### An ionisation energy target and a screen of films that contain arsenic

To find a crystal among 10 films that contain arsenic with an ionisation energy of 5.031 eV (within 0.030 eV), I calculated candidates one at a time using PBE in GPAW.

Here is the mean nearest-neighbour distance for each candidate, taken from earlier calculations:

| candidate | crystal structure | film | mean nearest-neighbour distance (Å) |
|---|---|---|---|
| Al2GaIn2As5(010) | Cm | 4.2 Å | 2.472 |
| Cd2As2O7(110) | C2/m | 11.1 Å | 1.818 |
| GaAlAs2(100) | P-4m2 | 18.3 Å | 2.478 |
| AlGa2Sb2As(11-20) | P3m1 | 6.5 Å | 2.581 |
| Al2SbAs(11-20) | R3m | 8.5 Å | 2.521 |
| AlGaSbAs(11-20) | P3m1 | 8.4 Å | 2.514 |
| Ga5Sb4As(100) | Imm2 | 6.5 Å | 2.609 |
| Al2AsP(010) | Cm | 17.9 Å | 2.397 |
| GaInSbAs(11-20) | R3m | 4.4 Å | 2.551 |
| Ga5Sb2As3(010) | Cm | 6.3 Å | 2.530 |

Earlier results for films that contain arsenic show that those with a larger mean nearest-neighbour distance mostly have a lower ionisation energy, which helps guide the choice.

Starting with GaInSbAs(11-20), the result is 4.993 eV. To bring the value up, Ga5Sb2As3(010) is next, as its mean nearest-neighbour distance is smaller (2.530 Å). The result is 4.846 eV. That moved away from the target for Ga5Sb2As3(010), so the rule based on mean nearest-neighbour distance clearly has limits. Since the result is below the target, I picked Al2GaIn2As5(010), with a smaller mean nearest-neighbour distance of 2.472 Å, and got 5.337 eV. From a linear estimate, the target should be near a mean nearest-neighbour distance of 2.508 Å. Among the remaining crystals, AlGaSbAs(11-20) (2.514 Å) is closest and gives 5.024 eV. This crystal matches 5.031 eV within tolerance, which ends the search.